For SrSe (rock salt), the share of Sr replaced by Ca required for a band gap of 2.456 eV within 0.008 eV is located by successive r2SCAN+D3(BJ) runs in GPAW. Geometries were taken from a preceding PBEsol relaxation. Calculations are available only at the following settings: 0, 25, 75 and 100 %.

Starting at 25 %, the calculation returns 2.578 eV. This is above the target. A second run at 75 % establishes the direction and gives 2.497 eV. Since the previous step was too small, the next setting is 100 %, with 2.462 eV. With this result inside the tolerance, the search concludes after three runs.